Which of these 11 crystals that contain gadolinium has a volume per atom of 18.284 Å³, within 0.500 Å³? The volume per atom is calculated with PET-OMat-S in UPET 0.3.1, one candidate at a time. For every candidate, the mean atomic mass is known in advance. Here it is:

| candidate | mean atomic mass (u) |
|---|---|
| GdN (NiAs type) | 85.6 |
| GdTaP2Cl2 (R-3m) | 78.5 |
| GdNi5 (P6/mmm) | 75.1 |
| GdYP2 (R-3m) | 77.0 |
| GdRh2 (cubic Laves) | 121.0 |
| GdAgHgPt (F-43m) | 165.2 |
| GdFe2Si2 (I4/mmm) | 65.0 |
| Gd2GaAu2P (P-6m2) | 134.9 |
| GdSb (rock salt) | 139.5 |
| LaGdB8C4 (I4/mmm) | 30.8 |
| GdAlO3 (R-3c) | 46.4 |

The choice here is guided by earlier results for crystals that contain gadolinium, where a higher mean atomic mass has mostly come with a larger volume per atom.

First up is GdN, with a result of 15.766 Å³. Too low. Moving to a higher mean atomic mass, the next choice is Gd2GaAu2P (134.9 u), which yields 21.637 Å³. A straight line through the last two results puts the target at a mean atomic mass of about 106.7 u. Of the candidates left, GdRh2 comes nearest, at 121.0 u, and gives 18.096 Å³. This is the crystal that was being looked for, so the search ends here.